### A wanted Fermi velocity for CoSe (NiAs type): finding the right pressure

Here it is shown how the pressure can be found at which the Fermi velocity of CoSe (NiAs type) equals 3.093 ×10⁵ m/s to within 0.007 ×10⁵ m/s. Each run is a calculation with vdW-DF-C09 in SIESTA. It should be kept in mind that runs are possible at 0, 2, 4 and 8 GPa and at no other settings.

The search is started at 0 GPa, where 3.011 ×10⁵ m/s is obtained. The first run was made at an end of the range, and the value obtained was too low. Only the settings on one side therefore remain, so 2 GPa is tried next. It gives 3.045 ×10⁵ m/s. A straight line through the last two runs reaches the target at about 4.8 GPa. The nearest setting available is 4 GPa, where 3.095 ×10⁵ m/s is obtained. This is within the tolerance, so the search is complete.